The thickness of a film with (101) faces that brings the density of states near the Fermi level of MoGe2 (I4/mmm) to 0.47 states/eV per atom ± 0.01 states/eV per atom is sought, using PBE in CP2K 2026.2. Calculations can be set up at 6.2, 9.3, 12.4 and 15.5 Å and at no other settings.

Run 1 is at 12.4 Å: 0.52 states/eV per atom. This is too high, and one run does not show which direction lowers it. A second run at 6.2 Å gives 0.76 states/eV per atom.

The last step went the wrong way. The next run, on the other side at 15.5 Å, gives 0.47 states/eV per atom. This is close enough to 0.47 states/eV per atom. The search is complete.